### Search for a prescribed Fermi velocity among crystals of the CdI2 type

PBE+D3(BJ) calculations in GPAW, one candidate at a time, are used to find which of 14 crystals of the CdI2 type reaches a Fermi velocity of 3.09 ×10⁵ m/s within 0.20 ×10⁵ m/s. The mean nearest-neighbour distance of each candidate is known from earlier calculations, as listed below.

| candidate | mean nearest-neighbour distance (Å) |
|---|---|
| NbSe2 | 2.5935 |
| VO2 | 1.9424 |
| MoSe2 | 2.5438 |
| NaS2 | 2.6372 |
| CoO2 | 1.8761 |
| VTe2 | 2.6732 |
| ZnSe2 | 2.5745 |
| FeSe2 | 2.3932 |
| RuS2 | 2.3603 |
| RuSe2 | 2.4813 |
| PtTe2 | 2.7011 |
| CrBr2 | 2.6369 |
| RhSe2 | 2.4853 |
| TiTe2 | 2.7444 |

For crystals of the CdI2 type, earlier results link a larger mean nearest-neighbour distance mostly to a higher Fermi velocity. This guides the selection.

1. For PtTe2, the first candidate, the Fermi velocity is 5.97 ×10⁵ m/s.
2. Since the value lies above the target, we turn to RuS2, whose mean nearest-neighbour distance is smaller at 2.3603 Å. It gives 2.47 ×10⁵ m/s.
3. Linear estimation suggests a mean nearest-neighbour distance of about 2.4207 Å. Among those left, FeSe2 (2.3932 Å) is closest, with a result of 1.93 ×10⁵ m/s.
4. The result of FeSe2 moved away from the target, against the rule of thumb, so the mean nearest-neighbour distance is not all that counts. The search continues. To raise the result, the next candidate has a larger mean nearest-neighbour distance: ZnSe2 at 2.5745 Å, yielding 6.76 ×10⁵ m/s.
5. A linear estimate places the target near a mean nearest-neighbour distance of 2.4367 Å. The closest remaining candidate, RuSe2 at 2.4813 Å, yields 2.96 ×10⁵ m/s.

This crystal meets the target of 3.09 ×10⁵ m/s, ending the search after five runs.